The aim is to find the share of In replaced by Mg that gives LaInAg2 (Heusler) a volume per atom of 23.68 Å³, within 0.02 Å³. This is worked out with a series of calculations using r2SCAN in the unnamed code. Results can be obtained for 0, 25, 50, 75 and 100 % and nothing in between.

The search opens at 50 %, with a result of 23.52 Å³.

That is too low, and a single run does not show which way to go, so the next run is at 0 %. It gives 23.33 Å³.

The last two runs, joined by a straight line, reach the target at roughly 92 %. So the next run is at 100 %, the nearest setting available, giving 23.67 Å³.

This meets the target of 23.68 Å³ within the tolerance, so no further runs are needed. In all, the search took three runs.